## Mn3Ni3AsP2 (P-6): choice of biaxial strain in the (0001) plane for a target density of states near the Fermi level

The target is a density of states near the Fermi level of 0.70 states/eV per atom for Mn3Ni3AsP2 (P-6), with a tolerance of 0.01 states/eV per atom. The setting varied is biaxial strain in the (0001) plane. Each run is a rev-vdW-DF2 calculation in VASP 6.6.1. Structures were relaxed beforehand with PBEsol. Only -2.4, -1.2, 0, +1.2 and +2.4 % can be used as settings.

First run: 0.63 states/eV per atom at 0 %. This falls short of the target. To learn which way the value moves, the next run is at −2.4 %. The result is 0.56 states/eV per atom. By a straight line through the last two results, the target lies at about +2.4 %. +2.4 % is the nearest setting that can be used. It gives 0.70 states/eV per atom. The result meets the target within the tolerance. No further runs are needed.